## AlGa2InO6 (R3): the strain along [0001] under uniaxial stress required for a given uniaxial stress

Calculations with MACE-MPA-0 in MACE were used to find the strain along [0001] under uniaxial stress at which AlGa2InO6 (R3) has a uniaxial stress of 7.030 GPa, within 0.700 GPa. No runs can be made at settings other than -3, -1.5, +1.5 and +3 %.

The search was started at -3 %, where -7.285 GPa was obtained.

The run so far gave a value that is too low, and more stretching needs more tensile stress. This points towards -1.5 %, which was run next and gave -3.626 GPa.

A linear estimate from the last two runs puts the target at about +2.9 %, so the nearest setting available, +3 %, was used next. It gave 7.305 GPa.

The tolerance is met by this value, so the search was concluded.